The pressure at which H3C5 (P2_1/c) reaches the wanted minimum direct gap

To find the pressure at which H3C5 (P2_1/c) has a minimum direct gap of 2.75 eV (within 0.02 eV), I did a series of r2SCAN+rVV10 runs with VASP. I should mention that the crystal structures were relaxed beforehand with HSE06+D3, not with the method used here. The calculations can only be run at 0, 2, 4 and 6 GPa.

At 6 GPa, the starting point, the result was 2.31 eV. The first run used a setting at one end of the range, and its result was too low. That leaves only the settings on one side, so I tried 4 GPa next, which gave 2.44 eV. A linear estimate from the last two points puts the target at roughly -0.8 GPa, so the next run was at 0 GPa, the closest available setting, giving 2.74 eV. That falls within the tolerance, so no further runs were needed.